The task is to find the biaxial strain in the (001) plane that brings the density of BaSrCuP2 (Cmc2_1) to 4.232 g/cm³, within 0.006 g/cm³, using r2SCAN in VASP. The runs available to us cover -1, 0, +1 and +2 %, and nothing in between.

Starting with 0 %, the result is 4.276 g/cm³. So far the result is too high. We know that stretching a crystal usually lowers its density. That points us to +2 %, which comes out at 4.215 g/cm³.

From a linear estimate based on the last two runs, the target should be near +1.4 %, so the next run is at +1 %, the nearest available, giving 4.246 g/cm³. Here the target, 4.232 g/cm³, is bracketed by +1 % and +2 %, and there is nothing available in between. Neither result is close enough. +1 % comes nearest, at 4.246 g/cm³. Interpolating linearly, the target would sit at roughly +1.5 %.